The task is to find the biaxial strain in the (001) plane that brings the mean nearest-neighbour distance of Si2GeSn (P-4m2) to 2.466 Å, within 0.001 Å. Each run is an r2SCAN calculation in GPAW. Only the settings -1.5, -1, -0.5 and 0 % are open to us.

At 0 %, the first run yields 2.477 Å.

At this point the value is too high. A known fact helps here: stretching a crystal usually moves its atoms apart. It points the search toward -1 %. The value for -1 % is 2.466 Å. The target is reached at -1 %, with 2.466 Å. This took two runs.